## Locating a chosen density within crystals of space group C2/m

I looked for a crystal among 13 crystals of space group C2/m with a density of 5.72 g/cm³, within 0.20 g/cm³, calculating the density for one candidate at a time with r2SCAN+rVV10 in VASP 6.6.1. For all candidates, the mean atomic mass is known beforehand. The values are listed below.

| candidate | mean atomic mass (u) |
|---|---|
| CoC2S2N2 | 25 |
| RuSe4 | 83 |
| Pb2OF2 | 94 |
| WMo3N2 | 83 |
| Ti2MoSe6 | 74 |
| HfPtSe4 | 115 |
| SiGe3 | 61 |
| Ge2OF2 | 40 |
| GaBN2 | 27 |
| B2PN | 17 |
| Sn2OF2 | 58 |
| Nb2PdS6 | 54 |
| V2NiS4 | 41 |

Among crystals of space group C2/m, a higher mean atomic mass has mostly gone with a higher density in earlier results, and I chose candidates accordingly.

The density of WMo3N2, the first candidate, is 11.49 g/cm³. Since the result exceeds the target, the next candidate has a lower mean atomic mass. I took B2PN (17 u) and obtained 2.24 g/cm³. A linear estimate from the last two points gives a mean atomic mass of about 42 u, so I chose V2NiS4, whose mean atomic mass of 41 u is the nearest among the remaining candidates. This gives 4.71 g/cm³. Linearly, the last two results suggest a mean atomic mass of roughly 51 u. The nearest remaining candidate, Nb2PdS6 (54 u), gives 4.57 g/cm³. Against the rule of thumb, Nb2PdS6 moved the result away from the target. The mean atomic mass evidently does not determine the outcome alone, and the search continued. To raise the result, I turned to Ti2MoSe6, which has a higher mean atomic mass of 74 u. Its result is 5.77 g/cm³. The search therefore ends here, with this crystal as the one sought.